**Search over strain along [0001] under uniaxial stress for a target volume per atom of Si8Ge3Sn2C3 (P3m1)**

The aim is to find the strain along [0001] under uniaxial stress at which Si8Ge3Sn2C3 (P3m1) has a volume per atom of 18.692 Å³, within 0.009 Å³. Each run is a PET-OMat-S calculation in UPET. Only the settings -1, 0, +1 and +2 % are available for runs.

At +2 %, the result is 18.720 Å³. The search moves to +1 %, because the value is too high and stretching a crystal usually gives it more volume. At +1 % the result is 18.674 Å³. Result: no setting within tolerance. Best available is +1 % at 18.674 Å³. The target of 18.692 Å³ falls between +1 % and +2 %, and a linear fit between them gives about +1.4 %.